Matching a chosen ionisation energy within films that contain gallium

The search covers 10 films that contain gallium, looking for an ionisation energy of 5.426 eV give or take 0.050 eV. Each candidate is calculated in turn, with PBEsol in Quantum ESPRESSO.

The table lists the mean nearest-neighbour distance for each candidate, taken from earlier calculations.

```
candidate           crystal structure                     film  mean nearest-neighbour distance (Å)
Ga5Sb2As2P(11-20)                 R3m                    4.1 Å                               2.4154
AlGa3As3P(010)                     Cm                    4.0 Å                               2.3537
Al2GaInO6(10-10)                P-3m1                    8.2 Å                               1.8820
Al3GaIn2As3P3(010)                 Cm                   12.1 Å                               2.4013
GaN(110)                  zinc blende                    4.8 Å                               1.8745
GaAlN2(11-20)                       –   8 Å, Ga at the surface                               1.8615
AlGa3O6(100)                        –  12 Å, Al at the surface                               1.8578
Ga2PN(11-20)                      R3m                    5.3 Å                               2.0099
GaBiO3(11-20)                     R3c                    8.3 Å                               1.9329
GaIn2AsP2(11-20)                 P3m1                    4.1 Å                               2.4163
```

In earlier results for films that contain gallium, the ionisation energy was mostly lower where the mean nearest-neighbour distance was larger. This rule, limited to films that contain gallium, informs the selection.

GaBiO3(11-20) is calculated first and gives 6.468 eV.

Since the value is too high, GaIn2AsP2(11-20) is chosen for its larger mean nearest-neighbour distance of 2.4163 Å. Its result is 5.374 eV.

On a linear estimate the target needs a mean nearest-neighbour distance of about 2.3933 Å. Among the remaining candidates, Al3GaIn2As3P3(010) is closest at 2.4013 Å. Its result is 5.252 eV.

This breaks the rule of thumb, as Al3GaIn2As3P3(010) lies further from the target. Mean nearest-neighbour distance is not everything, so the search carries on. Since the value is too low, AlGa3As3P(010) is chosen for its smaller mean nearest-neighbour distance of 2.3537 Å. Its result is 5.415 eV.

This is the crystal that was looked for, so the search ends here.